Finding the biaxial strain in the (001) plane that gives SrLaCuO4 (I4mm) a chosen strain normal to the plane

At which biaxial strain in the (001) plane does the strain normal to the plane of SrLaCuO4 (I4mm) come to 3.303 %, within 0.300 %? I used PBEsol calculations in SIESTA to find out. Only the settings -3, -1.5, +1.5 and +3 % are open to calculation here.

The first run, at −1.5 %, gives 1.441 %.

So far the value is too low. Since a crystal that is stretched in a plane usually gets thinner across it, I moved to −3 %, which gives 3.220 %. The result meets the target of 3.303 % within the tolerance, so the search ends after two runs.